## Thickness of a film with (110) faces needed for a chosen band gap in CdS (zinc blende)

We look for the thickness of a film with (110) faces at which CdS (zinc blende) has a band gap of 1.88 eV. A deviation of up to 0.02 eV is accepted. Each run is an LDA calculation with SIESTA. Runs can be done at 6.2, 10.3, 14.4 and 18.5 Å and nowhere else. Any answer has to come from one of these settings.

At 10.3 Å, the first calculation gives 1.70 eV. We are below the target. With one point the direction is unclear, so the next run is at 18.5 Å. It yields 1.47 eV. We moved in the wrong direction. So we switch to the other side and try 6.2 Å. The result is 1.89 eV. This value is close enough to the target of 1.88 eV. The search took three runs.